This search goes through 11 crystals that contain carbon one at a time, calculating the estimated Vickers hardness with MACE-MPA-0 in MACE, until one reaches 5.8 GPa within 0.6 GPa.

The volume per atom of each candidate is known from earlier calculations:

```
candidate,structure,volume per atom (Å³)
Si3SnC4,P-43m,11.766
GeSn3C2,C222_1,20.072
Si5GeSnC5,Cm,13.064
GeSn2C,P3m1,22.210
Si4SnC5,I-4m2,11.558
Ge11C,P3m1,21.587
Si2Ge4Sn3C,Cm,23.253
Si3GeC2,Imm2,13.285
Si4GeC5,I-4,10.871
Si5C,C2/m,16.875
Sn5C3,P-43m,20.359
```

Among crystals that contain carbon, a larger volume per atom has mostly gone with a lower estimated Vickers hardness in earlier results. The search uses this as a guide.

First up is GeSn2C, which gives 3.6 GPa.

Since that is too low, GeSn3C2 is run next for its smaller volume per atom (20.072 Å³). It gives 5.4 GPa.

That is the one. Two runs in all.